## Which pressure brings GeSn2C (P-4m2) to the target mean nearest-neighbour distance?

Using PBE in VASP 6.6.1, we look for the pressure at which GeSn2C (P-4m2) has a mean nearest-neighbour distance of 2.3269 Å, give or take 0.0030 Å. We can only run the calculation at 0, 2, 4 and 6 GPa.

We start at 2 GPa, which gives 2.3624 Å.

The value so far is too high. Since pressure usually brings the atoms closer together, the next setting to try is 6 GPa, which gave 2.3258 Å. That is inside the tolerance for a target of 2.3269 Å, so we stop after two runs.